Which strain along [110] under uniaxial stress gives the target volume per atom for Si4GeC5 (I-4)

The question was at which strain along [110] under uniaxial stress the volume per atom of Si4GeC5 (I-4) reached 10.55 Å³, within 0.01 Å³. I answered it with calculations using PET-MAD-S 1.6+D3(BJ) in UPET 0.3.1. I was limited to runs at -3, -2, -1 and 0 %, so no intermediate settings were tried.

At −1 %, the first result was 10.48 Å³.

Since stretching a crystal usually gives it more volume and the current value was too low, the next run went to 0 %. That run gave 10.55 Å³. With that run inside the tolerance, the search was complete after two runs.